**Which biaxial strain in the (0001) plane gives SrLiSn (P6_3/mmc) the wanted mean nearest-neighbour distance**

We search for the biaxial strain in the (0001) plane that brings the mean nearest-neighbour distance of SrLiSn (P6_3/mmc) to 3.1520 Å, with a tolerance of 0.0020 Å. Each run uses TPSS in VASP. The calculations can be set up for the following settings and no others: 0, +0.5, +1 and +1.5 %.

The first run, at 0 %, gives 3.1268 Å.

So far the result is too low. We know that stretching a crystal usually moves its atoms apart. This points to +0.5 % as the next setting, which gives 3.1399 Å.

From the last two runs, a linear estimate gives roughly +0.96 %. The nearest setting is +1 %, with a result of 3.1530 Å.

This meets the target of 3.1520 Å within the tolerance, and the search stops.